A search among gallium-doped crystals for a specified maximum gap near the Fermi level

Among 10 gallium-doped crystals, a crystal with a maximum gap near the Fermi level of 1.05 eV, within 0.06 eV, is sought. The candidates are calculated individually with GFN1-xTB in tblite.

Previous calculations give the following distances to the site's neighbours for the candidates.

```json
[
  {"candidate": "SiGe2", "crystal structure": "P3m1", "defect": "Ga-doped, +4.5% biaxial strain in the (0001) plane, cell of 24 atoms", "mean distance to neighbours (Å)": 2.5605},
  {"candidate": "TiO2", "crystal structure": "P4_2/mnm", "defect": "Ga-doped, +1.2% biaxial strain in the (001) plane, cell of 24 atoms", "mean distance to neighbours (Å)": 2.0052},
  {"candidate": "Si4SnC5", "crystal structure": "P3m1", "defect": "Ga-doped, cell of 30 atoms", "mean distance to neighbours (Å)": 2.1098},
  {"candidate": "SiGe", "crystal structure": "P3m1", "defect": "Ga-doped, cell of 32 atoms", "mean distance to neighbours (Å)": 2.5238},
  {"candidate": "Mo2SeS3", "crystal structure": "R3m", "defect": "Ga-doped, cell of 24 atoms", "mean distance to neighbours (Å)": 2.4922},
  {"candidate": "Si3PbC4", "crystal structure": "P3m1", "defect": "Ga-doped, cell of 32 atoms", "mean distance to neighbours (Å)": 2.0732},
  {"candidate": "SiC", "crystal structure": "Amm2", "defect": "Ga-doped, +3% biaxial strain in the (001) plane, cell of 32 atoms", "mean distance to neighbours (Å)": 2.1604},
  {"candidate": "Si7Ge3", "crystal structure": "R3m", "defect": "Ga-doped, cell of 30 atoms", "mean distance to neighbours (Å)": 2.5347},
  {"candidate": "Si3SnC4", "crystal structure": "P-43m", "defect": "Ga-doped, cell of 32 atoms", "mean distance to neighbours (Å)": 2.0758},
  {"candidate": "Si4Ge5Sn", "crystal structure": "Cm", "defect": "Ga-doped, cell of 30 atoms", "mean distance to neighbours (Å)": 2.5380}
]
```

Among gallium-doped crystals, a larger distance to the site's neighbours has in earlier results mostly gone together with a smaller maximum gap near the Fermi level. The search makes use of this tendency.

The first candidate is Ga-doped TiO2, with a maximum gap near the Fermi level of 1.73 eV. The value lies above the target. Moving to a larger distance to the site's neighbours, the next choice is Ga-doped SiC (distance to the site's neighbours: 2.1604 Å), with the result 1.04 eV. This candidate satisfies the target within the tolerance, which completes the search after two runs.